Which of 11 films with (001) faces has an electron affinity of 4.170 eV, within 0.100 eV, is determined by calculating the electron affinity of one candidate at a time with LDA in VASP. Structural relaxation preceded the calculations and was carried out with PBEsol.

The table below lists the band gap of each candidate, taken from earlier calculations.

| candidate | crystal structure | film | band gap (eV) |
|---|---|---|---|
| AlPO4(001) | P2_1 | 13.4 Å | 4.54 |
| HfO2(001) | rutile | 9.6 Å | 3.86 |
| Si3GeO8(001) | Immm | 9.1 Å | 2.14 |
| TiO2(001) | I4_1/amd | 7.2 Å | 1.48 |
| Si(001) | C2/m | 11.0 Å, H-capped | 0.96 |
| Al2O3(001) | C2/m | 10.9 Å | 2.74 |
| SnF2(001) | P4_12_12 | 10.2 Å | 2.81 |
| SiGe(001) | Pmma | 16.6 Å, H-capped | 0.70 |
| CdPbF4(001) | – | 8 Å, Cd at the surface | 3.53 |
| Ir2SbAsS2(001) | P2_1 | 5.9 Å | 0.38 |
| CaF2(001) | Pnma | 3.5 Å | 7.41 |

Within films with (001) faces, earlier results associate a larger band gap mostly with a smaller electron affinity, which guides the choice.

1. For the first candidate, Si3GeO8(001), the electron affinity comes out as 5.654 eV.
2. The result is too high. The next candidate therefore has a larger band gap: AlPO4(001), at 4.54 eV, which gives 3.612 eV.
3. A straight line through the last two results places the target at a band gap of about 3.88 eV. Of the remaining candidates, HfO2(001) comes closest, at 3.86 eV, and gives 2.478 eV.
4. The result for HfO2(001) moved away from the target, contrary to the rule of thumb, so the band gap alone does not determine the outcome. The search continues. As the result lies below the target, Al2O3(001) is chosen next for its smaller band gap of 2.74 eV. It yields 4.176 eV.

The result agrees with the target of 4.170 eV within the tolerance, and this crystal is therefore the one that was sought.